With PET-OMAD-S in UPET 0.3.1, the Grüneisen parameter of 14 crystals of the WC type is calculated in turn to find one within 0.040 of 1.637. For each candidate, the formation energy is known from earlier calculations:

| candidate | formation energy (eV/atom) |
|---|---|
| TaC | -0.255 |
| VN | -1.414 |
| TiS | -1.659 |
| IrRu | -0.018 |
| WN | -0.296 |
| ZrTe | -0.992 |
| NbC | -0.253 |
| CuRu | 0.317 |
| NbN | -1.351 |
| TaP | -1.014 |
| MoP | -0.762 |
| WP | -0.488 |
| CuPt | -0.141 |
| CuIr | 0.100 |

In earlier results for crystals of the WC type, formation energy and Grüneisen parameter mostly rise together, a higher formation energy coming with a larger Grüneisen parameter. The next candidate is chosen accordingly. The first candidate is ZrTe, with a Grüneisen parameter of 1.551. That is too low, so a crystal with a higher formation energy comes next: MoP, with -0.762 eV/atom. It gives 1.621. This crystal is the one looked for, found after two runs.